Among 11 crystals of space group P3m1, which one has a Debye temperature of 163 K to within 10 K? I find out by calculating candidates one by one with MACE-MPA-0, in MACE. The following table collects the mean nearest-neighbour distances of the candidates, taken from earlier calculations.

```
candidate    mean nearest-neighbour distance (Å)
Al3CoAg                                   2.4815
CoCuPd                                    2.5628
Ga4In4As5P3                               2.5059
InCuSnBi                                  2.8192
MgZn5O6                                   1.9995
Al2GaP2N                                  2.1420
Ge3Sn2C                                   2.3086
NiPdSi                                    2.3475
SiSn3Pb2                                  2.7529
Cd3HgTe2S2                                2.6727
GaAlP2                                    2.3845
```

The choice is guided by a trend seen earlier for crystals of space group P3m1. Where the mean nearest-neighbour distance is larger, the Debye temperature is mostly lower. The first candidate is InCuSnBi, and its Debye temperature comes out as 128 K. The result stays under the target, so the next candidate should have a smaller mean nearest-neighbour distance. For SiSn3Pb2, with 2.7529 Å, I get 133 K. From the last two results, a straight line points to a mean nearest-neighbour distance of about 2.3551 Å. I take NiPdSi, whose mean nearest-neighbour distance of 2.3475 Å is the closest remaining, and get 318 K. Drawing a straight line through the two latest results, I expect the target at a mean nearest-neighbour distance of roughly 2.6872 Å. Among those left, Cd3HgTe2S2, at 2.6727 Å, is nearest, and I obtain 162 K. So this is the crystal the search was meant to find.